# Searching crystals that contain oxygen for a target mean nearest-neighbour distance

We searched 15 crystals that contain oxygen for a mean nearest-neighbour distance of 1.72 Å (tolerance 0.02 Å), calculating one candidate after another with MACE-MPA-0 in MACE 0.3.16. Known values of the mean atomic mass for the candidates are as follows.

| candidate | mean atomic mass (u) |
|---|---|
| ZrHfNb2O8 (C2/m) | 48.6 |
| La2TiCoO6 (Fm-3m) | 48.1 |
| Ti3GeO8 (R3m) | 28.7 |
| Zr4H7O (P-43m) | 32.3 |
| SrRu2PbO6 (Pmma) | 59.3 |
| SrCaTi2O6 (Fm-3m) | 31.9 |
| MgMnSeO (Cm) | 43.6 |
| LuInO3 (P3m1) | 67.6 |
| NbSbO4 (Cmmm) | 46.4 |
| Cr2CoO4 (spinel) | 32.4 |
| TiSiO4 (P321) | 23.3 |
| Hf5N5O2 (C2/m) | 82.9 |
| Ga3InCd2O8 (R-3m) | 48.3 |
| MgCuO2 (P-6m2) | 30.0 |
| Ba2TaInO6 (P4/mmm) | 66.6 |

Earlier results for crystals that contain oxygen suggest that the mean nearest-neighbour distance is mostly larger where the mean atomic mass is higher, and the search uses this as a guide.

The search starts with MgCuO2, giving 2.03 Å. The result is above the target, so we moved to TiSiO4, whose mean atomic mass is lower at 23.3 u. It gives 1.71 Å. So this is the one, and the search is complete after two runs.